The question is which share of P replaced by As brings the static permittivity of AlP (wurtzite) to 11.46, within 0.03. Calculations with PBE in VASP answer it. Runs are possible only at 0, 16.7, 66.7, 83.3 and 100 %.

Run one is at 0 %. It gives 10.50. The first setting lay at the edge of the range. The resulting value was too low. The search could only continue in one direction. It continued with 16.7 %. The value there is 10.69. The linear estimate from the last two runs is about 84 %. The closest setting on offer is 83.3 %. The result is 11.36. Fitting a straight line to the last two points puts the target at about 93 %. The run at 100 %, the nearest option, gives 11.52. Settings 83.3 % and 100 % are neighbours. Their results enclose 11.46. Neither is within the tolerance. The nearest result belongs to 100 %: 11.52. A linear estimate gives about 94 %.